# Matching a target effective electron mass within crystals that contain scandium

The study searches 10 crystals that contain scandium for one with an effective electron mass of 0.164 mₑ, within 0.030 mₑ. We compute the effective electron mass for one candidate after another, using mBJ in VASP 6.6.1. A relaxation with PBE precedes these calculations and fixes the structures.

Each candidate already has a calculated minimum direct gap, shown in the table.

```
candidate   structure  minimum direct gap (eV)
Sc2Al2GaN5       C2/m                    2.442
YScN2            P3m1                    2.695
Sc3InO6            R3                    5.660
ScInSe3      P6_3/mmc                    0.848
ScIn3O6            R3                    3.891
Sc5AlN6            R3                    2.682
ScInN2           C2/m                    2.972
ScTaSn2O6      P4/mmm                    2.457
Sc4InN5        I4/mmm                    1.241
ScAuF4           R-3m                    2.521
```

The choice follows a trend in earlier results for crystals that contain scandium: a larger minimum direct gap usually comes with a larger effective electron mass.

Our first calculation, on ScTaSn2O6, returns 0.316 mₑ. Since the value lies above the target, we choose a smaller minimum direct gap and calculate Sc2Al2GaN5 (2.442 eV), which gives 0.588 mₑ. With Sc2Al2GaN5, the value moves away from the target despite the rule of thumb. The minimum direct gap is thus not the only factor, and we go on. Since the value lies above the target, we choose a smaller minimum direct gap and calculate Sc4InN5 (1.241 eV), which gives 0.395 mₑ. The result exceeds the target. We therefore pick ScInSe3, whose minimum direct gap is smaller at 0.848 eV, and obtain 0.153 mₑ. The search therefore ends with this crystal after four runs.